Which of 11 films that contain oxygen has a band gap of 5.6 eV, within 0.2 eV? This is found by calculations with PBEsol in Quantum ESPRESSO, one candidate at a time.

The mean nearest-neighbour distance of each candidate is known from earlier calculations. The values are listed below.

```
candidate       crystal structure    film  mean nearest-neighbour distance (Å)
BeO(001)                 P4_2/mnm  10.8 Å                                1.588
HfO2(001)                  rutile   6.4 Å                                1.947
BaPbO3(100)                I4/mcm   9.0 Å                                2.217
CaSO4(100)                   Cmcm   7.0 Å                                1.627
ScPO4(110)               I4_1/amd   9.3 Å                                1.644
NiO2(110)                    I4/m   6.7 Å                                1.835
BaHfAg2O4(010)               C2/m   6.8 Å                                2.063
NaVO3(001)                   C2/c   5.5 Å                                1.795
MgTa2O6(100)             P4_2/mnm   9.5 Å                                1.913
SrWO4(001)                 I4_1/a   5.9 Å                                1.905
KCaCO3F(11-20)              P-6m2   7.6 Å                                1.764
```

It has been found for films that contain oxygen that, where the mean nearest-neighbour distance is larger, the band gap is mostly smaller. This guides the search.

1. The first candidate is BaPbO3(100). Its band gap comes out as 0.4 eV.
2. The value is too low. The next candidate, ScPO4(110), has a smaller mean nearest-neighbour distance (1.644 Å). For it, 4.3 eV is obtained.
3. Too low a value is found. Next comes BeO(001), whose mean nearest-neighbour distance is smaller, at 1.588 Å. The result is 5.5 eV.

This crystal meets the requirement. The search is finished after three runs.